### Finding among crystals of space group R3m a crystal with a given bulk modulus

The target is a bulk modulus of 43 GPa, within 8 GPa, and the candidates are 8 crystals of space group R3m. Calculations with PET-MAD-S 1.6 in UPET are run for one candidate after another.

The following table gives the volume per atom of the candidates, as obtained in earlier calculations.

```
candidate,volume per atom (Å³)
B5P2N3,8.10
ZrMoCN,11.33
TiMoCN,10.02
Si12GeSn,21.25
HfMoCN,11.08
In5As2P2N,24.52
NaBiSeS,25.48
HfVSiN,13.18
```

The choice of candidates is guided by earlier results for crystals of space group R3m: there, a larger volume per atom mostly comes with a lower bulk modulus. The search begins with B5P2N3, which gives 239 GPa. Since the value is too high, a candidate with a larger volume per atom is chosen next. This is In5As2P2N, whose volume per atom is 24.52 Å³, and its result is 67 GPa. The result is above the target. The search therefore moves to a crystal with a larger volume per atom, NaBiSeS (25.48 Å³), which gives 39 GPa. The search is complete after three runs, because this crystal matches the target within the tolerance.